The minimum direct gap should be 0.88 eV, within 0.04 eV. Candidates: 10 sheets that contain sulfur, calculated in turn with PBE+D3(BJ) in the unnamed plane-wave code. Each candidate's mean nearest-neighbour distance is already known from earlier calculations, as listed below.

```
candidate             form  mean nearest-neighbour distance (Å)
Sn4Se5S3          2 layers                                 2.65
InBi2SbTe4S2      2 layers                                 2.88
WS2               5 layers                                 2.41
Ga2SeS            2 layers                                 2.39
WMo2S6        single layer                                 2.40
GeSnSe3S          4 layers                                 2.54
In6Se5S           2 layers                                 2.63
CaBiS2F       single layer                                 2.50
WMoSe3S           4 layers                                 2.47
Bi4Te3S3          2 layers                                 2.87
```

Earlier results for sheets that contain sulfur show that those with a larger mean nearest-neighbour distance mostly have a smaller minimum direct gap. This guides the choice of the next candidate.

First candidate: WMo2S6, minimum direct gap 1.71 eV. To bring the value down, In6Se5S is chosen for its larger mean nearest-neighbour distance (2.63 Å). Result: 1.14 eV. Above target. Next is Sn4Se5S3, with a larger mean nearest-neighbour distance of 2.65 Å: 0.86 eV. That is within the tolerance around the target of 0.88 eV, so this crystal is the answer. The search took three runs.